Sought: one of 9 crystals of space group Fm-3m that contain fluorine with a minimum direct gap of 9.51 eV, within 0.20 eV. Candidates are calculated one at a time with HSE06@PBE in GPAW 26.7.0. Structures were relaxed beforehand with PBE.

The candidates and their known mean atomic mass are as follows.

```
candidate  mean atomic mass (u)
SbF3                      44.69
Cs2YAgF6                  57.66
Cs2TlBiF6                 79.32
Cs2SiF6                   45.32
Cs2GeF6                   50.27
Cs2RbBiF6                 67.43
RbKMg2F6                  28.72
K2SiF6                    24.47
YF3                       36.48
```

For crystals of space group Fm-3m that contain fluorine, earlier results link a higher mean atomic mass to a smaller minimum direct gap in most cases. The choice follows this rule.

The search starts with SbF3, which gives 5.29 eV.

The value lies below the target, so K2SiF6 is chosen for its lower mean atomic mass, 24.47 u. It yields 9.46 eV.

This meets the target within the tolerance, so the search ends here with this crystal.